Using MACE and MACE-MPA-0, the shear modulus of 13 crystals of space group Pm that contain boron is calculated candidate by candidate until one reaches 165.0 GPa within 6.0 GPa. The formation energy of each candidate is known from earlier calculations and is listed in the table below.

\begin{tabular}{lr}
\hline
candidate & formation energy (eV/atom) \\
\hline
Ga2B2SbAsN2 & -0.044 \\
MnCrB7C & -0.183 \\
FeCo2NiB4 & -0.322 \\
MnCo2NiB4 & -0.340 \\
AlGa2BP3N & -0.335 \\
Co2NiPtB4 & -0.168 \\
Ti3NbB4 & -0.841 \\
AlBSbAs & 0.124 \\
Al2B2PN3 & -0.777 \\
VCrB7C & -0.193 \\
TiFe3B4 & -0.493 \\
AlGa2BAs4 & -0.154 \\
Fe6CoNiB8 & -0.353 \\
\hline
\end{tabular}

Here we rely on earlier results for crystals of space group Pm that contain boron, in which a higher formation energy mostly goes together with a lower shear modulus.

Starting with Ga2B2SbAsN2, the calculation gives a shear modulus of 37.5 GPa. Too low, then. Next is TiFe3B4, whose formation energy of -0.493 eV/atom is lower, and it yields 139.3 GPa. As the value falls short of the target, the next candidate should have a lower formation energy. This is Al2B2PN3, at -0.777 eV/atom, which gives 70.5 GPa. For Al2B2PN3, the outcome runs against the tendency, so formation energy does not account for everything. The search goes on. To bring the value up, the next candidate has a lower formation energy: Ti3NbB4 (-0.841 eV/atom). It returns 166.7 GPa. This is the crystal we were looking for, so the search ends.